# Screening crystals that contain nickel for a wanted value of maximum zone-centre phonon frequency without LO shift

Problem: which of 12 crystals that contain nickel has a maximum zone-centre phonon frequency without LO shift of 408 cm⁻¹, within 7 cm⁻¹? I calculate the maximum zone-centre phonon frequency without LO shift with SevenNet-l3i5 in SevenNet 0.13.0, one candidate at a time.

For each candidate I already know the mean nearest-neighbour distance from earlier calculations:

```
candidate     structure  mean nearest-neighbour distance (Å)
NiPd2Sn          P4/mmm                                 2.80
Ni2Ir3             C2/m                                 2.60
Al3NiRu            I4mm                                 2.51
NiW                R-3m                                 2.65
Fe3NiSb4           P2/m                                 2.57
MnAl4NiRh2         Cmmm                                 2.56
CoNiRuSi6          P3m1                                 2.32
Nb4Ni3P8          P-4m2                                 2.35
Ni5Pt3Si5Ge3         Pm                                 2.35
Fe2NiRu            P2/m                                 2.52
Ni3RuSi8         P4/mmm                                 2.35
Fe6Co2NiPt3        Amm2                                 2.48
```

Among crystals that contain nickel, a larger mean nearest-neighbour distance has mostly gone with a lower maximum zone-centre phonon frequency without LO shift in earlier results, and this guides my choice.

I begin with NiPd2Sn and get a maximum zone-centre phonon frequency without LO shift of 207 cm⁻¹. Since that falls short, I pick Fe6Co2NiPt3, with the smaller mean nearest-neighbour distance of 2.48 Å. Its result is 275 cm⁻¹. The result is below the target. Next I try CoNiRuSi6, whose mean nearest-neighbour distance is smaller (2.32 Å), and obtain 406 cm⁻¹. That matches the target of 408 cm⁻¹ within the tolerance, so I stop here.